To see at which strain along [100] under uniaxial stress GeSnO4 (Pmn2_1) attains a minimum direct gap of 0.84 eV, within 0.01 eV, we run a sequence of calculations with PBEsol in VASP 6.6.1. We should keep in mind that runs can only be made at the following settings: -2, -1, 0, +1 and +2 %.

We begin at 0 % and obtain 0.97 eV. That is too high, and from one run we cannot tell which way to go. So we try -1 % as well, which gives 1.04 eV. The straight line through the two most recent results crosses the target close to +1.9 %. So we run at +2 %, the nearest setting, and get 0.84 eV. This meets the target: at +2 % the value is 0.84 eV, after three runs in all.

In order of execution, the runs discussed so far are summarised below.

| strain (%) | minimum direct gap (eV) |
|---|---|
| 0 | 0.97 |
| -1 | 1.04 |
| 2 | 0.84 |